Which of 12 crystals that contain cadmium reaches a Young's modulus of 143.8 GPa? A deviation of up to 2.0 GPa is accepted. The candidates are calculated one after the other, using MACE-MPA-0 in MACE. The following table gives the mean nearest-neighbour distance of the candidates. These values come from earlier calculations.

```
candidate,structure,mean nearest-neighbour distance (Å)
Cd6Sb3As,R-3m,2.8366
Mn3Al5CdCu3,P4mm,2.5843
CdPbTe2,R-3m,3.1282
Mg3Cd5O8,P3m1,2.0896
Cd2Ag3BiO6,C2/m,2.1527
Cd2SiSnN4,Pc,1.9693
Cd2Ge2Sb3P,C2,2.5410
Cd2Pt,antifluorite,2.7903
Mg2CdHg3O6,R3,2.0980
Cd3HgTe2S2,P3m1,2.6727
La2MnCdO6,R-3,2.0585
AlCd2AgTe4,Amm2,2.7365
```

The choice of candidates relies on earlier results for crystals that contain cadmium. There, the Young's modulus mostly falls as the mean nearest-neighbour distance rises. Those with a larger mean nearest-neighbour distance mostly have a lower Young's modulus. The first candidate is Cd3HgTe2S2. Its Young's modulus comes out as 35.7 GPa. The last result is too low. A crystal with a smaller mean nearest-neighbour distance is next. This is Cd2SiSnN4, with a mean nearest-neighbour distance of 1.9693 Å. It gives 142.7 GPa. This is the crystal looked for. The search concludes.